Which biaxial strain in the (0001) plane gives GeBiSbTe4 (R3m) a density of 6.89 g/cm³? We accept any result within 0.01 g/cm³. To find out, we run rev-vdW-DF2 calculations in Quantum ESPRESSO 7.5. Keep in mind that only a few settings are available. They are -2, -1, 0, +1 and +2 %.

The first run is at 0 %. It gives 6.81 g/cm³. The current value is too low. Here the physics helps, since stretching a crystal usually lowers its density. The next setting is therefore −1 %. It gives 6.87 g/cm³. The last step went the right way. It did not go far enough. So we continue to −2 %, which gives 6.93 g/cm³. We are left with two neighbouring settings, −2 % and −1 %. Their results enclose the target, 6.89 g/cm³. Still, neither is close enough. The best we have is −1 %, which gives 6.87 g/cm³. A linear estimate puts the target at about −1.3 %.